Finding the share of Te replaced by Se that gives MgGa2Te4 (I-4) the wanted static permittivity

We need the share of Te replaced by Se that brings the static permittivity of MgGa2Te4 (I-4) to 8.73, within 0.07. Runs are made with r2SCAN in the unnamed plane-wave code. The calculations cover 0, 50, 75 and 100 %. No other settings are available.

Start at 0 %. Result: 10.17.

The first run used a setting at the end of the range. Its result was too high. Only settings on one side remain. The next run uses 75 %. It gives 9.19.

Moving the right way, but not yet there. Next run: 100 %. It gives 8.70.

This is within the tolerance. The search ends after three runs.

Run log, in chronological order:

```
share replaced (%),static relative permittivity
0,10.17
75,9.19
100,8.70
```